Among 10 crystals of two elements, a density of 9.7 g/cm³, within 0.3 g/cm³, is sought. Each candidate is calculated in turn with MACE-MPA-0 in MACE. The candidates and their known mean atomic mass are as follows.

```
candidate,structure,mean atomic mass (u)
Sn5Te4,I4/mmm,123
GeC,P6_3mc,42
NbCd3,Cu3Au type,108
YN,rock salt,51
Li5Sn2,R-3m,39
GaPb3,P6_3/mmc,173
VPt,P4/mmm,123
HfC,rock salt,95
Ga3Te4,Fd-3m,103
MgNb2,P6_3/mmc,70
```

For crystals of two elements, earlier results link a higher mean atomic mass to a higher density in most cases. The choice follows this rule. First candidate: Sn5Te4. Its density comes out as 6.0 g/cm³. The value falls short of the target, so the next candidate has a higher mean atomic mass. GaPb3, at 173 u, gives 9.9 g/cm³. The result is within the tolerance. This crystal is the one sought, found after two runs.